To find the strain along [001] under uniaxial stress that brings the transverse strain of CaNiSi2O6 (C2/c) to -0.42 %, within a tolerance of 0.04 %, a sequence of PBE calculations was run with VASP 6.6.1. Because runs can be performed only at -2, -1, +1 and +2 %, the discussion that follows is confined to these settings.

A calculation at -2 % provides the starting value of 0.48 %.

The result so far was too high, and since a crystal that is stretched in one direction usually shrinks across it, the next run used +1 %, which gave -0.21 %.

A linear estimate based on the two latest runs gives roughly +1.9 %, and the calculation at the closest available setting, +2 %, returns -0.40 %.

With -0.40 % at +2 %, the target of -0.42 % is met after three runs.